At which pressure does the lattice parameter b of Al3Cu3Ag2 (C2/m) come to 4.5799 Å, to within 0.0050 Å? This is answered here by PET-OMat-S calculations using UPET. The available settings are restricted to 0, 2, 4 and 6 GPa.

The search is begun at 2 GPa, where 4.5397 Å is found.

A value that is too low has been obtained up to this point. Given that pressure usually shortens the lattice parameters, the next run is made at 0 GPa. The result is 4.5815 Å.

The result agrees with the target, 4.5799 Å, to within the tolerance. The search is therefore stopped.

From interpolation between the runs, about 0.08 GPa is estimated for exactly 4.5799 Å.